At which share of Zr replaced by Ti does the shear modulus of ZrRe2 (P6_3/mmc) come to 59.57 GPa, within 0.50 GPa? Calculations with PET-OMat-S in UPET 0.3.1 answer the question. Runs exist only at the following settings: 25, 50, 75 and 100 %.

Starting at 100 %, the calculation gives 51.40 GPa. A value that is too low at the outermost setting leaves only one direction open. The search therefore tries 50 % next and obtains 59.43 GPa. This value falls within the tolerance of the target, so the search ends here after two runs.